## Finding the shear strain between [001] and [110] that gives ZrHfO4 (P-4m2) a chosen minimum optical phonon frequency

At which shear strain between [001] and [110] does the minimum optical phonon frequency of ZrHfO4 (P-4m2) reach 104.29 cm⁻¹? We allow a tolerance of 0.60 cm⁻¹ and find the answer with PBEsol calculations in VASP. The settings available to us are limited to 0, +2.25, +4.5 and +6.75 %, so the search has to stay within these values.

The first run, at 0 %, gives 98.36 cm⁻¹. With +2.25 %, the next run gives 99.79 cm⁻¹. We chose this setting because the first run, made at one end of the range, gave a value that was too low, which leaves only the settings on one side. The last step went the right way but not far enough, so the next run is at +6.75 %, further on. It gives 110.69 cm⁻¹. A straight line through the last two runs reaches the target at about +4.1 %. The nearest setting available is +4.5 %, and it gives 104.31 cm⁻¹. That result lies within the tolerance, and we can stop here. The search took four runs.